To find a formation energy of -0.55 eV/atom within 0.10 eV/atom among 12 crystals that contain tantalum, the candidates are calculated one by one with LDA in SIESTA. The following table reports the mean nearest-neighbour distance of each candidate from earlier calculations.

```
candidate          mean nearest-neighbour distance (Å)
TaNb3As2N2 (Pmm2)                                 2.37
TaAlO4 (C2/m)                                     1.85
TaMo3N4 (R-3m)                                    2.14
TaAlMoC (P6_3mc)                                  2.27
TaNbSe5 (P2/m)                                    2.47
TaW14Mo (I-42m)                                   2.57
Ta2W2TeSe7 (Cm)                                   2.56
TaS2 (CdI2 type)                                  2.44
TaCo2W2 (I4/mmm)                                  2.55
TaPO4 (Cmmm)                                      1.76
TaAlCoCu (Pmm2)                                   2.41
TaPtSe2S2 (C2/m)                                  2.46
```

Within crystals that contain tantalum, earlier results link a larger mean nearest-neighbour distance to a higher formation energy in most cases. The candidates are chosen accordingly. The calculation for TaS2, taken first, yields -1.28 eV/atom. The result lies below the target. The search therefore moves to TaW14Mo, whose mean nearest-neighbour distance is larger at 2.57 Å, and obtains 0.08 eV/atom. A straight line through the last two results places the target at a mean nearest-neighbour distance of about 2.51 Å. Of the remaining candidates, TaNbSe5 comes closest with 2.47 Å, and it gives -0.37 eV/atom. This result is too high, so the next candidate has a smaller mean nearest-neighbour distance: TaPtSe2S2, with 2.46 Å. It gives -0.65 eV/atom. At -0.65 eV/atom, the result for TaPtSe2S2 satisfies the target, and the search ends here.